**Screening crystals of space group R-3 for a wanted value of band gap**

Problem: which of 11 crystals of space group R-3 has a band gap of 3.665 eV, within 0.100 eV? I calculate the band gap with LDA in CP2K, one candidate at a time. I start from the mean nearest-neighbour distances found in earlier calculations, listed here for each candidate.

```
candidate,mean nearest-neighbour distance (Å)
CrSiTe3,2.507
Sc2SnPbO6,2.068
Si,2.341
LaI3,3.128
Y2SnPbO6,2.128
Al2O3,1.834
IClO,2.200
Sc2GaInO6,2.005
MgAg2C2O6,1.545
ZnSnO3,2.010
La2SnPbO6,2.154
```

Among crystals of space group R-3, a larger mean nearest-neighbour distance has mostly gone with a smaller band gap in earlier results, and this guides my choice.

For La2SnPbO6, my first candidate, I obtain 2.067 eV.

The value is too low, so the next candidate is Al2O3, with a smaller mean nearest-neighbour distance of 1.834 Å. It yields 6.138 eV.

A straight line through the last two results puts the target at a mean nearest-neighbour distance of about 2.028 Å. Of the crystals left, ZnSnO3 comes nearest (2.010 Å), and it gives 1.533 eV.

I draw a straight line through the last two results. It meets the target at a mean nearest-neighbour distance near 1.929 Å, so I take Sc2GaInO6, with 2.005 Å, and get 3.705 eV.

With this I have found the crystal for the target of 3.665 eV after four runs.